This section determines the share of Sb replaced by Bi at which Sb2S3 (single layer) attains a maximum zone-centre vibration frequency of 328.18 cm⁻¹, with a tolerance of 3.00 cm⁻¹. All runs use PET-MAD-S 1.6 in UPET. Calculations can be run only at the settings 0, 25, 50, 75 and 100 %.

Starting at 25 %, we obtain 347.79 cm⁻¹.

With the value above the target, a probe at 0 % follows. It returns 355.90 cm⁻¹.

By a linear estimate, the target lies at about 85 %. The closest setting we can use is 75 %, which gives 313.20 cm⁻¹.

A linear estimate from the last two runs puts the target near 49 %. We run at 50 %, the closest available setting, and obtain 327.86 cm⁻¹.

This lies within the tolerance. The search ends here.